**Adjusting strain along [010] under uniaxial stress to reach a target volume per atom in Al4CoNi2Cu (Pmmm)**

The aim is to find the strain along [010] under uniaxial stress at which the volume per atom of Al4CoNi2Cu (Pmmm) reaches 12.248 Å³, within 0.004 Å³, using PET-OMat-S calculations in UPET. We can run the calculations at -2, -1, 0, +1 and +2 %, and at no other settings.

A first run at +1 % comes out at 12.230 Å³. The value so far is too low. Because stretching a crystal usually gives it more volume, the next run uses +2 %, which gives 12.249 Å³. The search is complete after two runs, since the value meets the tolerance. Exactly 12.248 Å³ would correspond to about +1.95 %, interpolated between the runs.